Among 11 crystals with the half-Heusler structure, the workflow seeks one with a minimum optical phonon frequency within 3 cm⁻¹ of 229 cm⁻¹, calculating the minimum optical phonon frequency with LDA in the unnamed plane-wave code for one candidate at a time. The table lists the volume per atom for each candidate, taken from earlier calculations.

| candidate | volume per atom (Å³) |
|---|---|
| ThPdSn | 24.67 |
| GaNiAs | 14.71 |
| NiRuSi | 13.22 |
| NiSiAs | 14.48 |
| CuGeAs | 16.80 |
| NiIrSi | 13.49 |
| NiGeAs | 15.34 |
| YPdSn | 22.79 |
| NiPdSi | 13.71 |
| PtGeAs | 17.99 |
| NiPtSi | 13.91 |

In earlier results on crystals with the half-Heusler structure, volumes per atom and minimum optical phonon frequencies mostly move in opposite directions, a larger volume per atom going with a lower minimum optical phonon frequency. The search relies on this.

The first candidate is NiIrSi, with a minimum optical phonon frequency of 200 cm⁻¹.

Too low. A candidate with a smaller volume per atom is next, NiRuSi (13.22 Å³), which gives 227 cm⁻¹.

With this crystal the target 229 cm⁻¹ is met, and the search ends after two runs.